Candidates: 16 crystals that contain potassium. Target effective electron mass: 0.59 mₑ, within 0.03 mₑ. Method: mBJ in VASP, one candidate at a time. Structure relaxation used a different method: PBE.

The table lists the minimum direct gap for each candidate. The values come from earlier calculations.

| candidate | minimum direct gap (eV) |
|---|---|
| KLi2AuO2 (I4mm) | 4.384 |
| K2MgPbO4 (F-43m) | 3.143 |
| K2SiO3 (C2/c) | 5.319 |
| KLiNb2O6 (R3) | 3.421 |
| KNaNbSbO6 (F-43m) | 3.109 |
| K2LiSb (Cmcm) | 1.970 |
| KNbSe3 (R3m) | 0.940 |
| K2MgSnO4 (F-43m) | 4.294 |
| K2GeO3 (C2/c) | 4.733 |
| KLi6BiO6 (R-3m) | 2.749 |
| KSbO3 (R-3) | 4.517 |
| K2CuSb (Cmcm) | 1.865 |
| Cs3KAg2Bi2 (Pm) | 1.442 |
| KLiTa2O6 (R3) | 3.962 |
| KNbS3 (R3m) | 1.730 |
| Cs2KInF6 (Fm-3m) | 8.317 |

For crystals that contain potassium, minimum direct gap and effective electron mass tend to rise together. Earlier results show a larger minimum direct gap mostly paired with a larger effective electron mass. This steers the choice. The opening candidate, Cs3KAg2Bi2, yields 0.26 mₑ. The value lies below the target. A candidate with a larger minimum direct gap is needed. KLiTa2O6, at 3.962 eV, gives 0.80 mₑ. A straight line through the last two results points to a minimum direct gap of roughly 2.982 eV. Among those left, KNaNbSbO6 is nearest with 3.109 eV. Its result is 0.34 mₑ. Fitting a straight line to the last two points gives a minimum direct gap of about 3.573 eV. KLiNb2O6, at 3.421 eV, is the nearest match left. It yields 1.07 mₑ. Too high. K2MgPbO4, with a smaller minimum direct gap of 3.143 eV, comes next. It yields 0.58 mₑ. This is the crystal that was looked for. The search took five runs.